Finding the pressure that gives CaAl2SnO6 (R32) a chosen band gap

The band gap of CaAl2SnO6 (R32) is to be brought to 3.63 eV, within 0.01 eV, by varying the pressure. Each run is a PBE0@PBE calculation in GPAW. All calculations use structures relaxed earlier with r2SCAN. Only the settings 0, 5, 10 and 15 GPa are available for runs.

Starting at 0 GPa, the result is 3.41 eV. The value from the first run, taken at an end of the range, is too low. This leaves the settings on one side only, and 5 GPa comes next, giving 3.48 eV. Drawing a straight line through the last two results puts the target near 15.7 GPa. The run at 15 GPa, the nearest setting, gives 3.63 eV. This lies within the tolerance of the target, so no further run is needed. Total: three runs.